Calculations with PBEsol in VASP are used to track down the biaxial strain in the (001) plane at which the volume per atom of TaNbCr4 (F-43m) comes to 13.440 Å³, allowing a margin of 0.020 Å³. Runs are available at -2, -1, 0, +1 and +2 % and at no other settings.

To begin with, a run at +2 % gives 13.631 Å³. So far the result is too high. Physics offers a guide here: stretching a crystal usually gives it more volume. Following that hint, the next run uses 0 % and yields 13.446 Å³. This is within the tolerance of the target value, so no further runs are needed.